The task: find, among 10 crystals that contain nickel, one with a transverse speed of sound of 1.2 km/s, to within 0.1 km/s. Each candidate is calculated separately with PET-OMat-S in UPET. The table lists the volume per atom for each candidate. These values come from earlier calculations.

```
candidate    structure  volume per atom (Å³)
TiNi2Cu            R3m                 12.35
NiCuPdSn          Pmm2                 14.66
In8Ni2AgAu        P422                 20.83
NiPtIr2           Pmmm                 13.94
CeNi2SiGe         I4mm                 16.07
TiNi3       Cu3Au type                 11.67
CoNi2Pd           Pmm2                 12.10
NiRuSi2         Pmn2_1                 12.98
AlNi2Cu3O6        C2/m                 10.81
Ni3Sn2BiSb          Cm                 19.07
```

In crystals that contain nickel, volume per atom and transverse speed of sound mostly move in opposite directions: a larger volume per atom goes with a lower transverse speed of sound. Earlier results show this, and we use it here.

For NiCuPdSn, the first candidate, the transverse speed of sound is 1.9 km/s. Too high. We move to a larger volume per atom and pick Ni3Sn2BiSb, whose volume per atom is 19.07 Å³. This gives 2.0 km/s. For Ni3Sn2BiSb, the value moved the wrong way. The volume per atom alone does not decide the result. We continue. Since the result is too high, we choose a crystal with a larger volume per atom. This is In8Ni2AgAu, at 20.83 Å³. Its result is 1.2 km/s. So this is the crystal we were looking for.